Tuning the volume per atom of Ba2TaBiO6 (R-3) by strain along [0001] under uniaxial stress

We searched for the strain along [0001] under uniaxial stress that brought the volume per atom of Ba2TaBiO6 (R-3) to 16.36 Å³, to within 0.01 Å³, using PET-OMat-S calculations in UPET. Only a fixed set of settings was available for the simulations: -1, 0, +1 and +2 %.

Starting at 0 %, the calculation returned 16.23 Å³.

The value so far was too low. Since stretching a crystal usually gives it more volume, the next run used +2 %, which gave 16.36 Å³. This matched 16.36 Å³ closely enough, and the search was complete.